The question is which of 12 crystals that contain indium has a bulk modulus of 31 GPa, to within 1 GPa. The bulk modulus is calculated for one candidate at a time with the unnamed code at the PBE+D3(BJ) level.

Earlier calculations give the formation energy of each candidate, as listed in the table below.

| candidate | structure | formation energy (eV/atom) |
|---|---|---|
| In4TeSe2S | Cm | -0.4395 |
| GaInS2 | R3m | -0.6359 |
| InSe | P6_3/mmc | -0.4777 |
| ScInCS | P3m1 | -0.3712 |
| In6TeSe2S3 | Cm | -0.4884 |
| GaIn3Se3S | P3m1 | -0.5126 |
| In8TeSe6S | R3m | -0.4591 |
| GaInS2 | P6_3mc | -0.6339 |
| InTe | R3m | -0.2709 |
| Ga3InS4 | P3m1 | -0.6794 |
| In3TeSeS | Cm | -0.4279 |
| In4SeS3 | R3m | -0.5621 |

In earlier results for crystals that contain indium, the formation energies and bulk moduli have mostly moved in opposite directions, a higher formation energy usually meaning a lower bulk modulus. The selection follows this pattern.

First in line is InTe, with a calculated bulk modulus of 24 GPa. This is too low, so a crystal with a lower formation energy is taken next: In3TeSeS, whose formation energy is -0.4279 eV/atom. It gives 23 GPa. Contrary to the rule of thumb, In3TeSeS has moved away from the target, and so the formation energy cannot be the only factor. We carry on with the remaining candidates. To raise the result, a candidate with a lower formation energy is needed, and GaIn3Se3S (-0.5126 eV/atom) is calculated next, giving 28 GPa. A straight line through the last two results puts the target at a formation energy of about -0.5634 eV/atom. Of the remaining candidates, In4SeS3 comes nearest (-0.5621 eV/atom), and it gives 29 GPa. The two most recent results, taken as lying on a straight line, indicate a formation energy of approximately -0.6611 eV/atom. Ga3InS4, with -0.6794 eV/atom, is closest to this and yields 33 GPa. Of the candidates not yet calculated, GaInS2 (P6_3mc), with a formation energy of -0.6339 eV/atom, lies nearest to the linear estimate of -0.6208 eV/atom. It gives 31 GPa. As the value lies within the tolerance of the target, this crystal is the one sought, found after six runs.